Finding the biaxial strain in the (0001) plane at which HfTi4C2N3 (R3m) reaches a given mean nearest-neighbour distance

For HfTi4C2N3 (R3m), the mean nearest-neighbour distance depends on the biaxial strain in the (0001) plane. The aim is a mean nearest-neighbour distance of 2.145 Å, within 0.001 Å. We calculate it with PBEsol in VASP. Calculations are available only at the following settings: -1, -0.5, 0, +0.5 and +1 %.

The search starts at +1 %, which gives 2.149 Å. So far the result is too high. It is known that stretching a crystal usually moves its atoms apart. The search therefore moves to 0 %. The value there is 2.138 Å.

A linear estimate from the last two results points to about +0.64 %. We take the closest setting, +0.5 %, and obtain 2.144 Å. That value falls within the tolerance, and the search stops here.